Selecting among crystals of four elements by volume per atom

The task is to find which of 11 crystals of four elements has a volume per atom of 14.4 Å³, within 0.7 Å³. The volume per atom is computed with r2SCAN in the unnamed plane-wave code, one candidate at a time.

The candidates and their known mean atomic mass are listed below.

| candidate | structure | mean atomic mass (u) |
|---|---|---|
| SrLaPd4Ge4 | P4/mmm | 94.3 |
| ZnCd2C3N6 | C2/m | 34.2 |
| TiAl2NiCu4 | Pmmm | 51.8 |
| TiCo2Mo2Si3 | Cmcm | 55.2 |
| YSc4GaN6 | Cmmm | 35.2 |
| Ba2TaGaO6 | Fm-3m | 62.1 |
| Zn2HgTe2Se | P3m1 | 110.9 |
| Al5As2P2N | R3m | 36.1 |
| Ga2In2Sb3As | Cm | 101.2 |
| BaSrHf2O6 | Fm-3m | 67.8 |
| AlGaTeO6 | P-42_1m | 35.6 |

Among crystals of four elements, a higher mean atomic mass has mostly gone with a larger volume per atom in earlier results, and this guides which candidate to try next. First up is TiAl2NiCu4, with a calculated volume per atom of 12.7 Å³. To bring the value up toward the target, we try a higher mean atomic mass. Ba2TaGaO6, at 62.1 u, gives 13.1 Å³. According to a straight line through the two most recent results, the target corresponds to a mean atomic mass of about 95.6 u. The candidate closest to this value is SrLaPd4Ge4, with 94.3 u, and it produces 19.7 Å³. A straight line through the last two results suggests a mean atomic mass near 68.4 u. BaSrHf2O6, at 67.8 u, is the nearest remaining candidate and yields 14.3 Å³. This crystal meets the target of 14.4 Å³ within the tolerance, so it is the one we were looking for, found after four runs.